For ScGe2SbTe2 (P4mm), the mean nearest-neighbour distance depends on biaxial strain in the (001) plane. The aim is a value of 2.9449 Å, within 0.0006 Å. The calculations are done with PET-MAD-S 1.6 in UPET 0.3.1. The settings at which a calculation may be performed are restricted to -1, -0.5, 0, +0.5 and +1 %.

The first result is 2.9409 Å. It comes from the run at 0 %.
So far the result was too low. It is known that stretching a crystal usually moves its atoms apart. That pointed to +1 % as the next setting. The run gave 2.9477 Å.
A straight line through the last two runs reaches the target at about +0.59 %. The nearest available setting is +0.5 %. It gives 2.9448 Å.
The value is close enough to the target. No further runs are needed.

Here are all the runs described above. They are listed in the order they were made.

```
strain (%)  mean nearest-neighbour distance (Å)
0                                        2.9409
1                                        2.9477
0.5                                      2.9448
```